This entry seeks, among 14 crystals that contain rubidium, one with a band gap of 9.565 eV, within 0.200 eV. The band gap is calculated for one candidate at a time with HSE06@PBE in GPAW 26.7.0. All structures were first relaxed with PBEsol.

The table lists the candidates with their known mean atomic masses.

```
candidate	mean atomic mass (u)
Cs3RbO2 (Pn-3m)	86.03
Rb4PdPtCl8 (I4/mmm)	66.21
Rb2BrCl (P4/mmm)	71.57
RbK2AuO (P4/mmm)	75.33
RbSbO2 (C2/c)	59.81
Rb2SiF6 (Fm-3m)	34.78
Rb2PdBr4 (P4/mmm)	85.28
Rb2KTaO8 (I-42m)	43.25
RbKPtCl6 (F-43m)	59.15
Rb3KH4 (Pm-3m)	37.44
Rb2SrZnF6 (P4/mmm)	43.79
Rb2PbO2 (P2_12_12_1)	82.03
Rb2PdBr6 (Fm-3m)	84.09
RbLiTa2O6 (R32)	55.03
```

In earlier results for crystals that contain rubidium, crystals whose mean atomic mass is higher mostly had a smaller band gap. The search follows this rule within the family.

Starting with Rb2KTaO8 gives 5.562 eV. With the result too low, Rb2SiF6 is chosen for its lower mean atomic mass of 34.78 u. It returns 9.582 eV. With 9.582 eV, Rb2SiF6 meets the target of 9.565 eV. The search took two runs.